Finding the biaxial strain in the (001) plane at which the mean nearest-neighbour distance of SiGe (Pmna) is 2.3739 Å, within 0.0010 Å, took several PBEsol calculations in GPAW, which I describe below. Bear in mind that the calculations can be set up at -3, -2, -1 and 0 % and at no other settings.

My starting point was −2 %, and the result there was 2.3650 Å. Since the value was too low and stretching a crystal usually moves its atoms apart, the sensible next step was −1 %. It gave 2.3741 Å. Since this lies within the tolerance, the search was complete after two runs. Interpolating between the runs, exactly 2.3739 Å would be reached at about −1.02 %.